## Biaxial strain in the (0001) plane needed for a given mean nearest-neighbour distance in InN (wurtzite)

Question: at which biaxial strain in the (0001) plane does the mean nearest-neighbour distance of InN (wurtzite) reach 2.1670 Å, within 0.0009 Å? Calculations with SCAN in VASP answer it. Runs are possible only at the following settings: 0, +0.75, +1.5 and +2.25 %.

Starting at 0 %, the result is 2.1598 Å.

+0.75 % is chosen next, because the value is too low and stretching a crystal usually moves its atoms apart. It gives 2.1669 Å.

This matches the target of 2.1670 Å within the tolerance, so the search ends after two runs.